Minimum optical phonon frequency of LaRu2Ge2 (I4/mmm) as a function of biaxial strain in the (110) plane

Target: a minimum optical phonon frequency of 69.1 cm⁻¹ (within 0.3 cm⁻¹) for LaRu2Ge2 (I4/mmm). The biaxial strain in the (110) plane is varied and each setting is calculated with MACE-MPA-0 in MACE. Calculations are available only at -2, -1, 0, +1 and +2 %.

Starting at -1 %, the run gives 73.8 cm⁻¹.
The value lies above the target, and a probe at 0 % follows to find the direction. It returns 71.2 cm⁻¹.
A straight line through the last two runs reaches the target at about +0.8 %. The nearest available setting, +1 %, gives 69.6 cm⁻¹.
Continuing in the same direction, the run at +2 % gives 68.3 cm⁻¹.
The target of 69.1 cm⁻¹ lies between the results for +1 % and +2 %, which are neighbouring settings, but neither result is within the tolerance. The closest is +1 %, with 69.6 cm⁻¹. A straight line between the two results reaches the target at about +1.4 %.

The table below gives every run in the order it was made.

| strain (%) | min. optical phonon at Γ (cm⁻¹) |
|---|---|
| -1 | 73.8 |
| 0 | 71.2 |
| 1 | 69.6 |
| 2 | 68.3 |